**Search over share of Te replaced by Se for a target lattice parameter c in Bi4AsTe4Br (C2/m)**

Using PET-OMat-S+D3(BJ) in UPET, the share of Te replaced by Se is varied until the lattice parameter c of Bi4AsTe4Br (C2/m) lies within 0.01 Å of 7.31 Å. Runs are possible at 0, 25, 50, 75 and 100 % only, so the answer has to be one of these settings.

The first run, at 75 %, gives 7.41 Å.

Since the value is above the target and a single run gives no direction, a second run follows at 50 %, giving 7.46 Å.

Moving the wrong way, the value drifted from the target, so the search turns to 100 %, which gives 7.30 Å.

This is within the tolerance, and the search ends after three runs.

Exactly 7.31 Å would, by interpolation between the runs, correspond to about 97.7 %.